## Finding the right strain along [110] under uniaxial stress for a chosen volume per atom in CsPbBr3 (cubic perovskite)

We look for the strain along [110] under uniaxial stress that gives CsPbBr3 (cubic perovskite) a volume per atom of 42.05 Å³, within 0.01 Å³. Each run is an r2SCAN calculation in VASP 6.6.1. Runs were possible at a fixed set of settings only. These were -0.5, 0, +0.5 and +1 %.

A first calculation at 0 % gives 41.99 Å³. The current value is too low. Here the physics helps, since stretching a crystal usually gives it more volume. The next setting is therefore +1 %. It gives 42.10 Å³.

A linear estimate puts the target at roughly +0.55 %. We try +0.5 %, the nearest setting, and get 42.05 Å³. This is close enough to the target of 42.05 Å³. The search stops after three runs.